Worked exercise: searching crystals with the Heusler structure for a given transverse speed of sound

The task is to find, among 13 crystals with the Heusler structure, one whose transverse speed of sound is 2.20 km/s to within 0.07 km/s. Each candidate is calculated in turn with PET-OMat-S in UPET 0.3.1.

Earlier calculations give the mean nearest-neighbour distance of each candidate, listed in the table below.

```
candidate  mean nearest-neighbour distance (Å)
ScTaRu2                                 2.7558
Ac2ZnPb                                 3.5162
Mn2ReSi                                 2.4922
TaNbMo2                                 2.7999
CrCo2Si                                 2.4411
AlCuRu2                                 2.5845
LuMnRh2                                 2.7662
TiAlNi2                                 2.5489
Ac2ZnGe                                 3.3731
Ta2OsMo                                 2.7750
InNi2Sn                                 2.7364
KLi2Sb                                  3.1242
Ac2ZnSn                                 3.4762
```

We can be guided by a trend seen before in crystals with the Heusler structure: those with a larger mean nearest-neighbour distance mostly have a lower transverse speed of sound. A calculation for Ac2ZnPb comes first and yields 1.17 km/s. This is too low, so we turn to a crystal with a smaller mean nearest-neighbour distance: KLi2Sb, with 3.1242 Å. It gives 2.00 km/s. We are below the target, so we move to Ta2OsMo, with a smaller mean nearest-neighbour distance of 2.7750 Å. Its result is 2.75 km/s. This is too high, so we turn to a crystal with a larger mean nearest-neighbour distance: TaNbMo2, with 2.7999 Å. It gives 2.24 km/s. That matches the target of 2.20 km/s, and the search is complete.